Which of 13 crystals of space group Pm that contain nitrogen has a density of states near the Fermi level of 0.10 states/eV per atom, within 0.01 states/eV per atom? To find out, we calculate the density of states near the Fermi level with r2SCAN in VASP, one candidate at a time.

For each candidate, the mean nearest-neighbour distance is known from previous calculations. These values are collected here.

```
candidate   mean nearest-neighbour distance (Å)
Zr2HfTiN2                                 2.176
Ga2In2AsN3                                2.031
HfTiMo2N2                                 2.114
Hf2Ti2CN                                  2.154
Nb3WC2N2                                  2.199
Al3InAsN3                                 1.979
GaInSb2N4                                 2.003
Al3InSbN3                                 1.979
TiTa2CN2                                  2.089
Ta2WCN2                                   2.079
HfTiRu2N2                                 2.077
NbMo3C2N2                                 2.187
GaIn3AsN3                                 2.149
```

Earlier results for crystals of space group Pm that contain nitrogen show that those with a larger mean nearest-neighbour distance mostly have a higher density of states near the Fermi level. We used this to guide our choice of candidates.

We start with NbMo3C2N2. Its density of states near the Fermi level is 0.25 states/eV per atom.

This is too high, so we next take a crystal with a smaller mean nearest-neighbour distance: HfTiMo2N2, whose mean nearest-neighbour distance is 2.114 Å. It gives 0.43 states/eV per atom.

With HfTiMo2N2, the value went the wrong way, contrary to what the rule of thumb suggests. Evidently the mean nearest-neighbour distance alone does not decide the outcome. We carry on. We need to bring the value down, so the next crystal should have a smaller mean nearest-neighbour distance. We pick Al3InAsN3 (1.979 Å) and get 0.05 states/eV per atom.

Drawing a straight line through the last two results, we expect the target near a mean nearest-neighbour distance of 1.997 Å. The closest remaining candidate is GaInSb2N4 (2.003 Å), which yields 0.06 states/eV per atom.

From a linear estimate based on the last two results, a mean nearest-neighbour distance of about 2.099 Å should reach the target. The best match left is TiTa2CN2, at 2.089 Å, which gives 0.34 states/eV per atom.

If the result changes linearly with the mean nearest-neighbour distance through the last two points, the target lies at about 2.015 Å. We therefore take Ga2In2AsN3, whose mean nearest-neighbour distance of 2.031 Å is the closest left, and get 0.10 states/eV per atom.

This crystal fulfils the target of 0.10 states/eV per atom. It is the one we were looking for, found after six runs.